Using VASP 6.6.1 with PBE, the search determines the biaxial strain in the (001) plane at which the in-plane stress of CaEuMn4P4 (P2/m) equals 2.14 GPa, within a tolerance of 0.30 GPa. Runs are possible only at the following settings: -1.6, -0.8, +0.8 and +1.6 %.

The first run, at -1.6 %, gives -3.32 GPa.
The value obtained so far is too low. Because more stretching needs more tensile stress, the search moves to -0.8 %, which gives -1.63 GPa.
The linear estimate from the last two runs is about +0.98 %. Taking the nearest available setting, +0.8 %, the calculation gives 1.54 GPa.
The last step moved the value in the right direction but not far enough, so the next run goes further, to +1.6 %, and gives 2.96 GPa.
Because the results for the neighbouring settings +0.8 % and +1.6 % bracket the target of 2.14 GPa without either lying within the tolerance, no setting is selected. The nearer one is +0.8 %, which gives 1.54 GPa. A straight line through both results meets the target at approximately +1.14 %.